### Which isotropic strain gives Ru (hcp) the volume per atom we want?

For Ru (hcp), the aim is a volume per atom of 12.9 Å³, within 0.1 Å³. The question is what isotropic strain gets there, and PBEsol calculations in the unnamed code answer it. The calculations can only be run at a fixed set of settings: -2.5, -2, -1.5, -1, 0, +1, +1.5, +2, +2.5 and +3 %.

To begin with, a calculation at 0 % yields 13.3 Å³.

It is well established that a stretched lattice has more volume per atom. Given that the current value is too high, -2 % is the natural next choice, and it yields 12.5 Å³.

By a linear estimate from the last two runs, the target lies near -1.00 %. The run at -1 %, the nearest setting available, gives 12.9 Å³.

That is within the tolerance, so the search ends after three runs.